Search for the share of Be replaced by Mn that gives BeSe (zinc blende) a target longitudinal speed of sound

The question is at which share of Be replaced by Mn the longitudinal speed of sound of BeSe (zinc blende) reaches 5.64 km/s, within 0.09 km/s. Calculations with SevenNet-l3i5 in SevenNet answer it. The set of accessible settings is limited to 0, 25, 50, 75 and 100 %.

Run 1: 50 %. Result: 4.94 km/s. This is below the target. A second point is needed to see the trend. It is taken at 25 % and gives 5.17 km/s. The result moved toward the target but did not reach it. So the search continues to 0 %. It gives 5.69 km/s. The target of 5.64 km/s is met within the tolerance. The search stops here.